### A screen of films that contain gallium for a chosen electron affinity

Using LDA in CP2K, we calculate the electron affinity of 13 films that contain gallium one by one until a value of 5.03 eV, within 0.03 eV, is found. The crystal structures had been relaxed with PBE before these calculations. The table below lists the band gap of the candidates, as obtained in earlier calculations.

```json
[
  {"candidate": "Al4GaAs5(11-20)", "crystal structure": "R3m", "film": "6.1 Å", "band gap (eV)": 0.33},
  {"candidate": "Al3Ga2As2P3(100)", "crystal structure": "Imm2", "film": "4.0 Å", "band gap (eV)": 2.01},
  {"candidate": "AlGaIn3As3N2(010)", "crystal structure": "Cm", "film": "7.8 Å", "band gap (eV)": 0.66},
  {"candidate": "ScAl2GaN4(110)", "crystal structure": "P4mm", "film": "10.7 Å", "band gap (eV)": 0.91},
  {"candidate": "Al2GaIn2Sb5(100)", "crystal structure": "Imm2", "film": "9.1 Å", "band gap (eV)": 0.81},
  {"candidate": "Ga2In3As4P(100)", "crystal structure": "Imm2", "film": "8.4 Å", "band gap (eV)": 0.79},
  {"candidate": "AlGa2As3(11-20)", "crystal structure": "P3m1", "film": "8.1 Å", "band gap (eV)": 1.08},
  {"candidate": "GaAs(110)", "crystal structure": "zinc blende", "film": "10.2 Å", "band gap (eV)": 0.74},
  {"candidate": "Al2GaInN4(11-20)", "crystal structure": "P3m1", "film": "8.1 Å", "band gap (eV)": 1.25},
  {"candidate": "Ga2In3As5(100)", "crystal structure": "I-4m2", "film": "4.3 Å", "band gap (eV)": 1.03},
  {"candidate": "GaCuSeS(010)", "crystal structure": "Cc", "film": "11.7 Å", "band gap (eV)": 0.89},
  {"candidate": "Al2Ga3Sb3As2(11-20)", "crystal structure": "R3m", "film": "8.5 Å", "band gap (eV)": 0.83},
  {"candidate": "Ga5As4P(11-20)", "crystal structure": "R3m", "film": "4.0 Å", "band gap (eV)": 1.54}
]
```

Earlier results for films that contain gallium show that those with a larger band gap mostly have a smaller electron affinity. This tendency guides the choice among the candidates.

For AlGaIn3As3N2(010), the first candidate, the electron affinity comes out as 4.49 eV. Since the result is too low, the next candidate should have a smaller band gap. We choose Al4GaAs5(11-20), with 0.33 eV, and obtain 5.04 eV. With 5.04 eV, Al4GaAs5(11-20) meets the target, so two runs were needed in total.